At what pressure does Ba3Ti2SnO9 (P4/mmm) get a band gap of 1.86 eV, within 0.01 eV? Calculations with PBE in the unnamed code answer that. The available runs are at 0, 4, 8 and 16 GPa, and computing at any other setting was not possible.

At 0 GPa, the first calculation comes out at 1.81 eV. With the first run at the end of the range already too low, the search could only move one way. Running 8 GPa gave 1.91 eV. Based on a straight line through the previous two runs, about 4.0 GPa should do it. Running at 4 GPa, the nearest option, gives 1.86 eV. Close enough: the result is within tolerance, and three runs were needed in total.